Locating a crystal with a set density among crystals of space group P3m1 that contain sulfur

Objective: a density of 6.5 g/cm³ ± 0.1 g/cm³ among 9 crystals of space group P3m1 that contain sulfur. Method: HSE06 in the unnamed code, one candidate per run. Values of mean atomic mass, available for all candidates, are given in the following table.

| candidate | mean atomic mass (u) |
|---|---|
| ZnS | 48.72 |
| Zn8SO7 | 41.69 |
| MgCdS2 | 50.21 |
| Al2AgAuS4 | 60.88 |
| MgZnS2 | 38.45 |
| AlGaAg2S4 | 55.09 |
| AlAuS2 | 72.02 |
| InAgSeS | 83.43 |
| MgHgS2 | 72.25 |

In earlier results for crystals of space group P3m1 that contain sulfur, mean atomic masses and densities mostly moved in the same direction: a higher mean atomic mass, a higher density. This trend guides the selection here. The search begins with MgHgS2, for which the result is 4.9 g/cm³. Too low. Moving to a higher mean atomic mass, InAgSeS (83.43 u) is calculated and yields 6.5 g/cm³. That matches the target of 6.5 g/cm³, so this crystal is the one sought. The search is complete after two runs.